Finding the strain along [100] under uniaxial stress that gives MgZn7Te8 (Pm) a chosen volume per atom

This section looks for the strain along [100] under uniaxial stress at which the volume per atom of MgZn7Te8 (Pm) comes to 28.89 Å³ (to within 0.01 Å³). The calculations use PBEsol in VASP 6.6.1. Calculations can be run only at the following settings: 0, +0.8, +1.6 and +2.4 %.

At +1.6 %, the starting point, the result is 28.79 Å³. The current value is too low. It is known that stretching a crystal usually gives it more volume, so the appropriate next step is +2.4 %, for which the value is 28.89 Å³. The value lies inside the tolerance, so the search finishes with two runs.